The aim is to find which of 10 crystals of four elements has a transverse speed of sound of 4.302 km/s, within 0.100 km/s, calculating one candidate at a time with PBEsol in GPAW 26.7.0. Earlier calculations already provide mean nearest-neighbour distance for all candidates, summarised in this table.

| candidate | structure | mean nearest-neighbour distance (Å) |
|---|---|---|
| MgScSe2I | I-4m2 | 2.649 |
| MgAl4CdO8 | F-43m | 1.948 |
| Si2GeSnO8 | Immm | 1.831 |
| CsSnI2Cl | Pmmm | 3.160 |
| AlInSbAs | P3m1 | 2.558 |
| Hg4TeSe2S | P-42m | 2.630 |
| CaAl2SnO6 | R-3 | 1.959 |
| Al2InAs2N | I-4m2 | 2.255 |
| In3AuSb2Te2 | P-4m2 | 2.769 |
| SrLi2GeS4 | I-42m | 2.389 |

For crystals of four elements, earlier results indicate that transverse speed of sound mostly falls where mean nearest-neighbour distance is larger. The search uses this to pick candidates. The search begins with Hg4TeSe2S, which gives 1.300 km/s. The value lies below the target. A candidate with a smaller mean nearest-neighbour distance is needed. Si2GeSnO8, at 1.831 Å, gives 5.013 km/s. Joining the last two results by a straight line gives a mean nearest-neighbour distance of about 1.984 Å. CaAl2SnO6, with 1.959 Å, is nearest among those left and yields 4.056 km/s. From the last two results, a straight line points to a mean nearest-neighbour distance of about 1.926 Å. Closest to that is MgAl4CdO8, with 1.948 Å, which gives 4.283 km/s. That matches 4.302 km/s closely enough, so the search stops after four runs.